**ScGa2InO6 (P-3m1): finding the biaxial strain in the (10-10) plane that gives the wanted band gap**

The task: find the biaxial strain in the (10-10) plane at which ScGa2InO6 (P-3m1) has a band gap of 2.16 eV, within 0.01 eV. We use PBEsol in VASP for each run. Keep the available settings in mind. They are -3, -2, -1 and 0 %, and nothing in between.

The first try is at -2 %, and it gives 2.20 eV.
Too high. We do not yet know which way the setting should move. A second run at -1 % gives 2.16 eV.
That falls within the tolerance. We are done after two runs.